Question: which of 14 crystals that contain tin has a formation energy of 0.554 eV/atom, within 0.070 eV/atom? The formation energy is calculated for one candidate at a time, with PET-OMat-S in UPET.

From previous calculations, the mean nearest-neighbour distance of each candidate is listed below.

| candidate | structure | mean nearest-neighbour distance (Å) |
|---|---|---|
| SnC | zinc blende | 2.20 |
| Si11Sn | Cm | 2.38 |
| MgSnS2 | Pmmm | 2.69 |
| Sn2Pb3Se3S2 | Cm | 2.89 |
| Ba3HfSn2S9 | Cmmm | 2.70 |
| Eu4HgSnS6 | P-3m1 | 2.91 |
| InAg6Sn | Fm-3m | 3.01 |
| In2CuAuSn6 | C2 | 2.81 |
| Ag2Au3Sn | C2/m | 2.87 |
| ZnCu2SnSe3S | Cm | 2.38 |
| Mo3Sn | P6_3/mmc | 2.73 |
| CdGe2SnN4 | Cm | 1.95 |
| Si3Sn5C4 | Pm | 2.05 |
| CoNiSn2 | Pnnm | 2.60 |

Guide for the choice: in earlier results for crystals that contain tin, a larger mean nearest-neighbour distance mostly comes with a lower formation energy. For Si11Sn, taken first, the formation energy is 0.049 eV/atom. To bring the value up, Si3Sn5C4 is chosen (mean nearest-neighbour distance 2.05 Å, smaller). Result: 0.588 eV/atom. This is the crystal that was looked for, so the search stops here.